# Which of the films with (101) faces that contain silicon has the wanted surface energy

Which of 12 films with (101) faces that contain silicon has a surface energy of 1.043 J/m², within 0.050 J/m²? The surface energy is calculated for one candidate at a time, with PET-OMat-S in UPET.

The table below shows the mean nearest-neighbour distance for each candidate. The values come from earlier calculations.

| candidate | crystal structure | film | mean nearest-neighbour distance (Å) |
|---|---|---|---|
| Zr2Si(101) | I4/mcm | 10.3 Å | 2.73 |
| Pt2Si(101) | I4/mmm | 9.8 Å | 2.42 |
| Co2NiSi6(101) | I4/mmm | 7.4 Å | 2.30 |
| NiRuSi4(101) | P4/mmm | 9.6 Å | 2.35 |
| CeFe2Si2(101) | I4/mmm | 10.9 Å | 2.36 |
| WSi2(101) | I4/mmm | 8.9 Å | 2.57 |
| CoIrSi4(101) | P4/mmm | 6.4 Å | 2.32 |
| PtSi4(101) | P4/nbm | 5.4 Å | 2.42 |
| Re2Si(101) | I4/mmm | 11.1 Å | 2.53 |
| LaMn2Si2(101) | I4/mmm | 3.8 Å | 2.49 |
| EuCo2Si2(101) | I4/mmm | 7.3 Å | 2.35 |
| Cu2SiO4(101) | I-42m | 3.9 Å | 1.70 |

Earlier results for films with (101) faces that contain silicon show a trend. Those with a larger mean nearest-neighbour distance mostly have a higher surface energy. We use this to guide the choice. NiRuSi4(101) is the first candidate. It gives 1.138 J/m². Too high. A crystal with a smaller mean nearest-neighbour distance is next. CoIrSi4(101) has 2.32 Å and gives 1.072 J/m². This is the crystal we were looking for. No more candidates are needed.